Matching a wanted electron affinity within films that contain fluorine

We search 11 films that contain fluorine for an electron affinity of 5.789 eV, within 0.200 eV. Each candidate is calculated in turn with WC in SIESTA.

Earlier calculations give the band gap of each candidate. The table lists these values.

| candidate | crystal structure | film | band gap (eV) |
|---|---|---|---|
| LuF3(11-20) | P-3m1 | 5.8 Å | 6.46 |
| CsBiHF5(11-20) | – | 8 Å, H at the surface | 3.24 |
| SrF2(311) | fluorite | 10.6 Å | 5.81 |
| CsBiBrF5(11-20) | – | 8 Å, Br at the surface | 1.32 |
| ZnF2(110) | rutile | 10.0 Å | 3.40 |
| Zn3Hg3Cl2F10(100) | – | 10 Å, Cl at the surface | 0.62 |
| CaHgI2F2(11-20) | R-3m | 5.9 Å | 2.00 |
| Na2LiF3(10-10) | P-3m1 | 8.2 Å | 5.32 |
| CsBiClF5(11-20) | – | 8 Å, Cl at the surface | 1.76 |
| LaOF(11-20) | R-3m | 6.0 Å | 3.98 |
| ZnHgF4(100) | – | 10 Å, F at the surface | 1.79 |

Earlier results for films that contain fluorine show that those with a larger band gap mostly have a smaller electron affinity. This guides the choice of candidate. The search begins with LuF3(11-20), which gives an electron affinity of 1.298 eV. Since the result is too low, ZnF2(110) comes next. Its band gap of 3.40 eV is smaller. The calculation gives 4.853 eV. The last two results define a straight line. It meets the target at a band gap of about 2.59 eV. CaHgI2F2(11-20), at 2.00 eV, is nearest among those left. It yields 3.720 eV. CaHgI2F2(11-20) does not follow the rule of thumb. Its result is further from the target. Other factors besides the band gap must matter. We go on. Since the result is too low, Zn3Hg3Cl2F10(100) comes next. Its band gap of 0.62 eV is smaller. The calculation gives 5.906 eV. This crystal meets the target of 5.789 eV. No more candidates need testing.